Using PBE in Quantum ESPRESSO, we search 13 crystals of space group P3m1 that contain phosphorus for one with a lattice parameter a of 3.464 Å, allowing a deviation of 0.030 Å. Candidates are calculated one at a time. The following table shows the known mean atomic mass of each candidate.

| candidate | mean atomic mass (u) |
|---|---|
| Al4As3P | 45.5 |
| Ga3Sb2P | 80.6 |
| AlBP2 | 24.9 |
| InBP2 | 46.9 |
| GaSbP2 | 63.4 |
| InBSbP | 69.6 |
| AlBPN | 20.7 |
| Al2Sb4As3P3 | 71.6 |
| GaBP2 | 35.6 |
| B3SbAsP | 43.3 |
| HgSiPN | 68.4 |
| AlTlAsP | 84.3 |
| In8P3N5 | 67.6 |

For crystals of space group P3m1 that contain phosphorus, a higher mean atomic mass has mostly gone together with a larger lattice parameter a in earlier results, and this helps us decide which candidate to try.

We begin with Al2Sb4As3P3. Its lattice parameter a comes out as 3.901 Å. Too high. The next choice is B3SbAsP, with a lower mean atomic mass of 43.3 u, and it yields 3.458 Å. That is close enough to 3.464 Å, and the search among the crystals is complete.